Mean nearest-neighbour distance of Ge3Sn4C (P-43m) as a function of pressure

We search for the pressure that brings the mean nearest-neighbour distance of Ge3Sn4C (P-43m) to 2.45 Å ± 0.01 Å, using PBE in VASP. Calculations are available only at 0, 1.5, 3 and 4.5 GPa.

Starting from 1.5 GPa gives 2.43 Å. The current value is too low. It is known that pressure usually brings the atoms closer together. Accordingly, 0 GPa comes next and yields 2.45 Å. The tolerance is met, and the search concludes.